At which number of layers does the band gap of In2SeS (R3m) reach 2.1 eV, to within 0.1 eV? Calculations with HSE06 in VASP answer this. Crystal structures were relaxed with r2SCAN+D3(BJ) before these calculations. Runs are possible only at 1, 2, 3 and 4 layers.

Starting at 1 layer, the value comes out at 2.6 eV.
2 layers comes next and gives 2.1 eV. The opening run, made at the end of the range, came out too high, which left only one direction to search.
This lies close enough to the target of 2.1 eV, and the search stops after two runs.